Question: which of 11 crystals of three elements reaches a minimum optical phonon frequency of 86.2 cm⁻¹, within 3.0 cm⁻¹? I compute candidates one by one using PET-OMat-S in UPET 0.3.1. I start from the bulk moduli of the candidates, which earlier calculations provide:

<table>
<tr><th>candidate</th><th>bulk modulus (GPa)</th></tr>
<tr><td>Al3Ga3Fe2 (P2/m)</td><td>110</td></tr>
<tr><td>ScAl5N6 (R3)</td><td>176</td></tr>
<tr><td>Cu3SbTe4 (Pm-3m)</td><td>65</td></tr>
<tr><td>NaInS2 (R-3m)</td><td>47</td></tr>
<tr><td>HfTa3C4 (C2/m)</td><td>291</td></tr>
<tr><td>TiTaSi (P-62m)</td><td>173</td></tr>
<tr><td>HfPdBi (I4mm)</td><td>86</td></tr>
<tr><td>Al5Ni3Cu2 (P4/mmm)</td><td>141</td></tr>
<tr><td>InPd6Sn (Fm-3m)</td><td>142</td></tr>
<tr><td>GeSn2C (Cm)</td><td>66</td></tr>
<tr><td>CoCu5Pt (Cm)</td><td>160</td></tr>
</table>

I rely on a trend from earlier results for crystals of three elements: those whose bulk modulus is higher mostly have a minimum optical phonon frequency that is higher. First, GeSn2C: 37.1 cm⁻¹. Below the target, so the next candidate should have a higher bulk modulus. Al5Ni3Cu2, at 141 GPa, gives 88.2 cm⁻¹. The result is close enough to 86.2 cm⁻¹. I take this crystal as the answer.